# Finding the pressure at which MgZnO2 (C2/m) reaches a target minimum direct gap

This search varies the pressure for MgZnO2 (C2/m) until its minimum direct gap comes within 0.020 eV of 3.208 eV. Each run uses r2SCAN in VASP 6.6.1. Runs are possible only at 0, 2.5, 5, 7.5 and 10 GPa.

The first try uses 0 GPa and yields 3.134 eV. The opening run takes an extreme setting. Its value comes out too low, so only the settings on one side stay in play. Next is 5 GPa, which gives 3.296 eV. A linear estimate places the target at about 2.3 GPa. Since 2.5 GPa is the nearest available setting, the next run uses it and gives 3.217 eV. The value falls within the tolerance. No further run is needed.

This table collects the runs described above and keeps their original order.

```
pressure (GPa)	minimum direct gap (eV)
0	3.134
5	3.296
2.5	3.217
```